Calculations with r2SCAN, run in VASP, are used to find the share of Ti replaced by Hf that brings the density of La2Ti2O7 (Fd-3m) to 5.73 g/cm³, allowing 0.10 g/cm³ either way. The calculations can only be run at a fixed set of settings, however: 0, 25, 50, 75 and 100 %.

The first run, at 50 %, gives 6.90 g/cm³. That is too high, and a single run does not show which way to go, so a second is made at 100 %. It gives 8.00 g/cm³. The last change made matters worse, so we switch to the other side and run at 25 %. The result is 6.30 g/cm³. That moved in the right direction but fell short, so we go further, to 0 %, and get 5.69 g/cm³. The result is within the tolerance, so the search finishes after four runs. Exactly 5.73 g/cm³ would come at roughly 1.6 %, to judge by interpolating between the runs.